The biaxial strain in the (001) plane at which the mean nearest-neighbour distance of K6ZnCdH10 (I-42m) reaches 2.158 Å, within 0.001 Å, is sought by calculations with PBEsol in VASP. Calculations are available for -2, -1, 0, +1 and +2 % only.

At 0 %, the first run yields 2.155 Å. The result is too low, and stretching a crystal usually moves its atoms apart. The next setting is therefore +1 %, for which 2.158 Å is obtained. The target is thus met within the tolerance after two runs.